## Matching a target density in AlIn2Sb2As (Imm2) by varying the pressure

We want to find the pressure at which AlIn2Sb2As (Imm2) has a density of 5.62 g/cm³, allowing a tolerance of 0.02 g/cm³. The calculations use r2SCAN in GPAW 26.7.0. The available settings for this search are 0, 1.5, 3 and 4.5 GPa, so the answer has to be taken from these alone.

At 0 GPa, the starting point, the result is 5.22 g/cm³. With the value too low, the choice of the next setting follows from the fact that pressure raises the density. Accordingly, 3 GPa is tried next, and it yields 5.49 g/cm³. A straight line through the last two runs reaches the target at about 4.4 GPa. The nearest available setting is 4.5 GPa, which gives 5.61 g/cm³. Since this matches the target of 5.62 g/cm³ within the tolerance, no further runs are needed.